The question is which of 12 crystals of space group Cm has a minimum direct gap of 1.41 eV, within 0.05 eV. The minimum direct gap is calculated with GLLB-SC in GPAW 26.7.0, one candidate at a time. The geometries are taken from an earlier relaxation carried out with r2SCAN+D3(BJ).

Already known for all of them, the mean atomic mass is shown in the following table.

```
candidate    mean atomic mass (u)
SnSeS                          77
W2MoS6                         73
Ga4SeS3                        57
W4Te3Se5                      126
Hf2TiSe3S3                     82
W2MoSeS5                       78
W2MoSe2S4                      83
Ga6TeSe5                       78
Bi3SbTe3Se3                   137
TiPt2Se4S2                     91
Ga4Se3S                        68
Ga3InSe4                       80
```

For crystals of space group Cm, earlier calculations indicate that where the mean atomic mass is higher, the minimum direct gap is mostly smaller. This trend steers the search. The calculation for Ga4Se3S, the first candidate, yields a minimum direct gap of 2.01 eV. That is too high, so a crystal with a higher mean atomic mass is chosen next: TiPt2Se4S2, whose mean atomic mass is 91 u. It gives 0.97 eV. Since the result lies below the target, the next candidate should have a lower mean atomic mass. The crystal SnSeS, with 77 u, gives 1.55 eV. Following a straight line through the last two results, the target should lie at a mean atomic mass of about 80 u. The nearest candidate still available is Ga3InSe4, with 80 u, and it gives 1.43 eV. The search ends with Ga3InSe4, whose result of 1.43 eV is within the tolerance. It took four runs.